The mean nearest-neighbour distance of crystals of two elements and the search for a target value

The question is which of 11 crystals of two elements reaches a mean nearest-neighbour distance of 2.698 Å, to within 0.040 Å. Each candidate is calculated in turn using PBE in SIESTA. The following table gives the known mean atomic mass of each candidate.

| candidate | mean atomic mass (u) |
|---|---|
| BaAu2 (P6/mmm) | 177.09 |
| AlAg (R-3m) | 67.43 |
| Au2Bi (cubic Laves) | 200.97 |
| Cr2F5 (C2/c) | 28.43 |
| BaSi2 (P4_132) | 64.50 |
| Re3Mo (P-6m2) | 163.65 |
| NbCu (WC type) | 78.23 |
| LuN (P6_3/mmc) | 94.49 |
| SiO2 (P4_2/mnm) | 20.03 |
| ZnCd (Fd-3m) | 88.89 |
| AlIr (CsCl type) | 109.60 |

For crystals of two elements, earlier results show that a higher mean atomic mass mostly goes with a larger mean nearest-neighbour distance, and the choice of candidates followed this trend. We start with Cr2F5, which gives a mean nearest-neighbour distance of 1.936 Å. This is too low, so a crystal with a higher mean atomic mass is next: Re3Mo, whose mean atomic mass is 163.65 u. It gives 2.753 Å. Too high, so a crystal with a lower mean atomic mass is tried: LuN, at 94.49 u, which gives 2.268 Å. Since the value is too low, the next candidate is AlIr, with a higher mean atomic mass of 109.60 u. Its result is 2.614 Å. We stopped after four runs because no untried candidate has a mean atomic mass between 109.60 u and 163.65 u. According to the results and the search rule, this is the range where the wanted crystal should lie. Among the computed crystals, Re3Mo was closest, at 2.753 Å.